The aim is to find the biaxial strain in the (110) plane at which the volume per atom of SiO2 (rutile) reaches 8.09 Å³, to within 0.03 Å³. Calculations with PBEsol in VASP are used for this. Calculations are restricted to 0, +1.5, +3 and +4.5 %, with no values in between.

First run: 7.87 Å³ at 0 %.

+1.5 % is chosen next because the value is too low and stretching a crystal usually gives it more volume. It gives 8.07 Å³. The search ends at +1.5 %: 8.07 Å³, within tolerance, after two runs.